Solution sheet: strain along [0001] under uniaxial stress and the uniaxial stress of Rb3BrCl2 (P-6m2)

At which strain along [0001] under uniaxial stress does the uniaxial stress of Rb3BrCl2 (P-6m2) reach 0.35 GPa, within 0.07 GPa? Calculations with MACE-MPA-0 in MACE 0.3.16 answer this. We can run the calculation at -2.4, -1.2, +1.2 and +2.4 % only.

Start at +2.4 %. The result is 0.70 GPa.

The result is too high. Recall that more stretching needs more tensile stress. We therefore try −1.2 % and get −0.35 GPa.

A straight line through the last two runs reaches the target at about +1.2 %. The nearest available setting is +1.2 %. It gives 0.35 GPa.

The result is close enough to 0.35 GPa. The search ends after three runs.